### Which strain along [0001] under uniaxial stress gives NiSb (NiAs type) the wanted maximum zone-centre phonon frequency without LO shift

We searched for the strain along [0001] under uniaxial stress that gave NiSb (NiAs type) a maximum zone-centre phonon frequency without LO shift of 233.6 cm⁻¹, within 2.0 cm⁻¹. The calculations used MACE-MPA-0 in MACE. Runs were possible only at -2, -1, 0, +1 and +2 %.

We started at 0 %. The result was 244.6 cm⁻¹.

That was too high. One run did not show which way to go, so we tried +1 %. It gave 234.3 cm⁻¹.

That fell within the tolerance. No further run was needed.